Searching crystals of four elements for a target effective hole mass

This page follows a search among 11 crystals of four elements for an effective hole mass of 0.72 mₑ, within 0.05 mₑ. Each candidate gets its own r2SCAN+rVV10 calculation in VASP 6.6.1. All structures come from a prior relaxation with PBEsol. For each candidate, we already know the band gap from previous calculations. The table collects these values.

| candidate | band gap (eV) |
|---|---|
| Y2Sc2AlN5 (R3m) | 0.49 |
| AlInAg2Te4 (I-4) | 1.05 |
| ScAlGaN3 (Imm2) | 2.12 |
| Zn5PbSe4S2 (Cm) | 1.31 |
| LaLuMgO4 (I4mm) | 3.35 |
| LuGa2BiO6 (P-3m1) | 2.05 |
| TaNbTl6Se8 (P-43m) | 2.15 |
| AlGa3In2P6 (Cm) | 1.65 |
| YScGaN3 (Imm2) | 1.37 |
| AlGaBi2O6 (R3) | 3.39 |
| Ti2SnPb3O9 (P4mm) | 2.00 |

We choose candidates using a trend from earlier results for crystals of four elements: where the band gap is larger, the effective hole mass is mostly larger.

For AlInAg2Te4, the first candidate, we get 0.26 mₑ. Too low, so we pick AlGa3In2P6, with a larger band gap of 1.65 eV, and get 0.25 mₑ. The result for AlGa3In2P6 moves away from the target, against the rule of thumb, so the band gap does not decide everything. We need a higher result, so we take TaNbTl6Se8, with a larger band gap of 2.15 eV. The calculation gives 0.69 mₑ. This crystal matches the target of 0.72 mₑ, and the search ends.